Li2NbSbO6 (R3): volume per atom against share of Li replaced by Na

Li2NbSbO6 (R3): vary share of Li replaced by Na until the volume per atom is 11.89 Å³ (tolerance 0.06 Å³). Calculated with MACE-MPA-0 using MACE 0.3.16. Runs are available only at 0, 25, 50, 75 and 100 %.

At 50 %: 11.61 Å³.

Value too low. Probe at 100 % to find the direction: 12.12 Å³.

A line through the last two results gives about 77 %. Nearest setting is 75 %, result 11.89 Å³.

This is within the tolerance around the target of 11.89 Å³, so the search ends here after three runs.

All runs described above, in the order they were made:

| share replaced (%) | volume per atom (Å³) |
|---|---|
| 50 | 11.61 |
| 100 | 12.12 |
| 75 | 11.89 |